# Finding a suitable density among crystals that contain niobium

Among 9 crystals that contain niobium, we search for one whose density equals 7.23 g/cm³ to within 0.20 g/cm³. Each candidate is calculated in turn with PBE in the unnamed code.

Each candidate's mean atomic mass, known beforehand, appears in the table below.

<table>
<tr><th>candidate</th><th>structure</th><th>mean atomic mass (u)</th></tr>
<tr><td>NbAs</td><td>I4mm</td><td>83.91</td></tr>
<tr><td>Nb2Te5</td><td>P-3m1</td><td>117.69</td></tr>
<tr><td>NbMo3Te8</td><td>P-6m2</td><td>116.80</td></tr>
<tr><td>NbW2</td><td>rutile</td><td>153.53</td></tr>
<tr><td>NbPbI</td><td>P6_3/mmc</td><td>142.34</td></tr>
<tr><td>NbInS4</td><td>P6/mmm</td><td>55.99</td></tr>
<tr><td>NbTe</td><td>P6/mmm</td><td>110.25</td></tr>
<tr><td>CaNb2</td><td>P4_2/nmc</td><td>75.30</td></tr>
<tr><td>NbGa2N2</td><td>P4/mmm</td><td>52.07</td></tr>
</table>

Within crystals that contain niobium, earlier results link a higher mean atomic mass to a higher density in most cases, which offers a guide for the search.

A first calculation on CaNb2 yields 4.80 g/cm³. This is too low, so a crystal with a higher mean atomic mass is chosen next: NbTe, with a mean atomic mass of 110.25 u. It gives 7.70 g/cm³. This is too high, so a crystal with a lower mean atomic mass is chosen next: NbAs, with a mean atomic mass of 83.91 u. It gives 7.59 g/cm³. The search can be summarised briefly. Its guiding rule and the values found so far indicate a mean atomic mass between 75.30 u and 83.91 u for the wanted crystal. No candidate left to try has a value in that window, and so the search concludes without a result. Across the three runs, the value nearest the mark was 7.59 g/cm³, obtained for NbAs.